## How to set the biaxial strain in the (001) plane so that YSc4N5 (Immm) reaches a chosen in-plane stress

The question is at which biaxial strain in the (001) plane the in-plane stress of YSc4N5 (Immm) reaches 7.4 GPa, within 0.7 GPa. I answered it with PBEsol calculations in VASP 6.6.1. For this one, runs can be done at -1.6, -0.8, +0.8 and +1.6 % and nowhere in between.

A first calculation at -1.6 % comes out at -7.7 GPa. At this point the result is too low. The physics helps here: more stretching needs more tensile stress. So -0.8 % is the sensible next step, and it returns -3.7 GPa.

A straight line through the last two runs reaches the target at about +1.42 %. The nearest available setting is +1.6 %, which gives 6.9 GPa. That meets the target within the tolerance, and the search ends here.